The aim is a mean nearest-neighbour distance of 2.082 Å for VHI (P6_3/mmc), within 0.005 Å. The pressure required is searched for with PBE in GPAW. No settings other than 0, 2, 4 and 8 GPa were considered in the runs.

Starting at 4 GPa, a value of 2.051 Å is obtained.

So far the value is too low. 2 GPa is tried next, since pressure usually brings the atoms closer together. It gives 2.079 Å. This result lies within the tolerance, so no further runs are made.